At which strain along [001] under uniaxial stress does the uniaxial stress of Ni5Pt (Cmmm) come to −2.92 GPa, within 0.30 GPa? Calculations with PBE in VASP 6.6.1 answer this. Runs can only be set up at the following settings: -2, -1, +1 and +2 %.

The first run, at −1 %, gives −1.54 GPa.

So far the result is too high, and it is known that more stretching needs more tensile stress. The search therefore continues with −2 % and obtains −3.01 GPa.

The target of −2.92 GPa is now met within the tolerance, and the search is complete.